### Cs2NbCuSe4 (Fddd): finding the right pressure for a target lattice parameter c

Take Cs2NbCuSe4 (Fddd). Which pressure gives it a lattice parameter c of 24.317 Å, to within 0.040 Å? We'll find out by running PBEsol in the unnamed code. Runs are possible at 0, 0.5, 1 and 1.5 GPa. That's the full list.

Start with 0 GPa. It comes out at 25.166 Å. Our value is too high. Because pressure usually shortens the lattice parameters, the next step is 1 GPa. It gives 24.560 Å. A linear estimate from the last two runs says about 1.40 GPa. Closest available is 1.5 GPa. It gives 24.336 Å. Close enough to 24.317 Å. We can stop.